Finding the strain along [0001] under uniaxial stress that gives Al2GaInO6 (R3) the wanted volume per atom

Calculations with VASP at the PBEsol level are employed to determine the strain along [0001] under uniaxial stress at which the volume per atom of Al2GaInO6 (R3) equals 9.57 Å³ within 0.01 Å³. Only the settings -2.4, -1.2, 0, +1.2 and +2.4 % are accessible to the calculations, which restricts the comparison to these points.

At -1.2 %, the initial calculation yields 9.64 Å³.

The result so far was too high, and since stretching a crystal usually gives it more volume, the next run used -2.4 %, which gave 9.57 Å³.

As this result falls within the tolerance around the target of 9.57 Å³, the search stopped at this point.